Problem: which of the 12 crystals of space group R3m has a formation energy of -1.14 eV/atom, to within 0.03 eV/atom? The formation energy is calculated with PBEsol in VASP 6.6.1, one candidate at a time. We begin with the volume per atom of each candidate, known from earlier calculations.

| candidate | volume per atom (Å³) |
|---|---|
| Cd3HgSe4 | 28.43 |
| Al3GaIn3Sb7 | 31.47 |
| Al3B2P5 | 16.80 |
| Ga4InSb4P | 28.00 |
| Cd2SnPb2Te5 | 30.29 |
| MnCdTe2 | 32.26 |
| In7As2P5 | 26.18 |
| Al4In3As4P3 | 23.97 |
| TiTaNb2Ni8 | 12.39 |
| Al4Sb2AsP | 25.34 |
| HfVCN | 10.20 |
| LiGaTeS | 24.60 |

For crystals of space group R3m, earlier results show the formation energy is mostly higher where the volume per atom is larger. That points the way.

The calculation for In7As2P5, taken first, gives -0.19 eV/atom. The result is too high, so a crystal with a smaller volume per atom comes next: HfVCN, with a volume per atom of 10.20 Å³. It gives -1.15 eV/atom. This crystal therefore meets the requirement, which ends the search.